Finding the share of Ga replaced by B that gives AlGa3In2As6 (Cm) the wanted lattice parameter c

To find the share of Ga replaced by B that gives AlGa3In2As6 (Cm) a lattice parameter c of 11.2529 Å (within 0.0300 Å), I ran VASP with PBEsol at several settings. Keep in mind that the settings are limited to 0, 33.3, 66.7 and 100 %.

At 33.3 %, the result was 11.4840 Å. That was above the target, and one run can't show the direction. A second run at 66.7 % gave 11.2406 Å.

This lies within the tolerance of the target. The search took two runs. Interpolating between runs, exactly 11.2529 Å would be reached at about 65.0 %.